At which thickness of a film with (100) faces does the electron affinity of ZnAg2SiSe4 (I-4) come to 4.04 eV, within 0.03 eV? This is determined below with PBE in GPAW 26.7.0. The settings considered here are restricted to 6, 9, 12 and 15 Å.

Starting at 15 Å, the calculation gives 4.67 eV. Since the result at the outermost setting already exceeded the target, only settings on one side were left. The calculation was then repeated with 12 Å, which gave 4.54 eV. Although the value moved toward the target, it did not reach it, and the search is continued at 6 Å, which gives 4.03 eV. This meets the target: at 6 Å, a value of 4.03 eV is obtained, after three runs in total.